Here we look for the biaxial strain in the (0001) plane at which the volume per atom of RuMo7N8 (P-3m1) equals 9.69 Å³, within 0.01 Å³, based on PBEsol calculations in Quantum ESPRESSO 7.5. Runs are available only at the following settings: -1.5, -1, -0.5 and 0 %.

The first calculation is done at 0 % and comes out at 9.77 Å³.
So far the result is too high. It is known that stretching a crystal usually gives it more volume, which points the search toward −1 %. That run gives 9.63 Å³.
From a straight line through the two latest results, the target should be reached at roughly −0.57 %. At −0.5 %, the nearest setting available, the result is 9.70 Å³.
That is within the tolerance of the target, so the search ends after three runs in total.